# A crystal with a chosen formation energy among crystals that contain gallium

We looked for a crystal among 11 crystals that contain gallium whose formation energy is -1.22 eV/atom, within 0.04 eV/atom, calculating one candidate at a time using PBEsol in Quantum ESPRESSO. We already know the mean atomic mass for all candidates, as shown below.

```
candidate     structure  mean atomic mass (u)
Sc4AlGa2InN8         Cm                  35.8
Sc2Ga5InN8        P-42m                  41.6
BaGaCuH6          F-43m                  30.7
YSc2GaN4           C2/m                  38.1
Al2Ga3AsP4           Cm                  46.2
Ga4In3Sb7           R3m                 105.4
NbGaCo2          P4/mmm                  70.1
GaIn2AsP2            Cc                  72.7
LiGa              Fd-3m                  38.3
Ga2In4As3N3          Cm                  72.1
Ga5InN6            P31m                  45.6
```

Earlier data on crystals that contain gallium point the way here. Those with a higher mean atomic mass mostly show a higher formation energy.

The search begins with Ga4In3Sb7, which gives -0.08 eV/atom. Too high, so we looked for a lower mean atomic mass. The choice is Al2Ga3AsP4, whose mean atomic mass is 46.2 u, and the result is -0.45 eV/atom. The result lies above the target. We therefore moved to a lower mean atomic mass and tried Sc4AlGa2InN8 (35.8 u), which gives -1.20 eV/atom. This crystal is the one we were looking for, so the search stops here.